Lattice parameter c of Al3Ni2 (R-3m) and the share of Ni replaced by Cu required for a given value

At what share of Ni replaced by Cu does the lattice parameter c of Al3Ni2 (R-3m) reach 30.62 Å, within 0.01 Å? Calculations with PET-OMAD-S in UPET are used to answer this. The available runs are limited to the settings 0, 7.14, 12.5 and 25 %.

A first run at 25 % gives 30.90 Å. At the extreme setting used first, the value was too high. This leaves only the settings on one side to be tried. The run at 7.14 % gives 30.67 Å.

A linear estimate from the last two results places the target near 3.3 %. The closest setting that can be used is 0 %, which yields 30.62 Å. The result meets the target within the tolerance, and the search stops here, after three runs.